**Selecting from crystals of space group C2/m that contain fluorine on the basis of band gap**

To find which of 10 crystals of space group C2/m that contain fluorine reaches a band gap of 5.58 eV within 0.20 eV, calculations with PBEsol in the unnamed plane-wave code are made candidate by candidate.

For each candidate, earlier calculations give the volume per atom shown in the table.

| candidate | volume per atom (Å³) |
|---|---|
| Li2VO2F | 8.2 |
| Ba6NO3F2 | 21.1 |
| Rb5KF6 | 21.5 |
| La2SeNF | 21.4 |
| RbK5F6 | 19.2 |
| Rb4FeAgF8 | 18.3 |
| Na4AlGaNi2F14 | 12.0 |
| Na3ClF2 | 15.6 |
| Co2NF | 9.0 |
| ZrIn2F6 | 19.1 |

For crystals of space group C2/m that contain fluorine, earlier results indicate that the band gap is mostly larger where the volume per atom is larger. The search uses this as a guide.

Calculated first, ZrIn2F6 gives 2.66 eV. Next, because the value is too low, comes Rb5KF6, whose volume per atom of 21.5 Å³ is larger. Its result is 5.69 eV. The crystal thus meets the target within the tolerance, and the search ended.